The aim is to find the pressure at which Cu2Se (Pn-3m) has a band gap of 1.534 eV to within 0.006 eV, using PBEsol in the unnamed plane-wave code. Only 0, 1.5, 3 and 4.5 GPa can be used as settings for the runs.

At 0 GPa the result is 1.652 eV. Starting from an extreme setting gave a value above the target. That leaves only the settings on one side, and 3 GPa comes next, at 1.584 eV. The last two points, joined by a straight line, meet the target at about 5.2 GPa. We used 4.5 GPa, the nearest setting, which gives 1.530 eV. That meets the tolerance, and the search finishes after three runs.